### Adjustment of the mean nearest-neighbour distance of NaScNCl (R3m) by variation of the share of Na replaced by Li

For NaScNCl (R3m), the share of Na replaced by Li is to be found at which the mean nearest-neighbour distance comes to 2.2927 Å, with a tolerance of 0.0020 Å. The runs are done with PET-MAD-S 1.6 in UPET. Runs may be carried out at 0, 33.3, 66.7 and 100 %, and at no other settings.

The search is started at 100 %, where 2.2853 Å results.

Too low a value was returned by the first run, made at an extreme setting. This left settings on a single side, of which 66.7 % was taken next. It gave 2.2914 Å.

The target of 2.2927 Å is reached within the tolerance. No further settings were tried.